Pressure required for a given mean nearest-neighbour distance of Zr2Hf3N5 (R-3m)

This section determines, by PET-OMAD-S calculations in UPET, the pressure that brings the mean nearest-neighbour distance of Zr2Hf3N5 (R-3m) to 2.2251 Å within 0.0020 Å. Only the settings 0, 4, 8 and 12 GPa can be computed.

Run 1: at 4 GPa, result 2.2293 Å. The setting 12 GPa is chosen next, since the value so far is too high and pressure usually brings the atoms closer together. The calculation at 12 GPa gives 2.2093 Å. The target lies between the results at 4 GPa and 12 GPa, so the next run is at 8 GPa, between the two. It gives 2.2191 Å. The search ends without a setting within the tolerance. The neighbouring settings 4 GPa and 8 GPa give results on either side of 2.2251 Å. The nearest result is that of 4 GPa, 2.2293 Å. A straight line between the two results gives the target at approximately 5.6 GPa.

The following table lists each run described above, in the order performed.

| pressure (GPa) | mean nearest-neighbour distance (Å) |
|---|---|
| 4 | 2.2293 |
| 12 | 2.2093 |
| 8 | 2.2191 |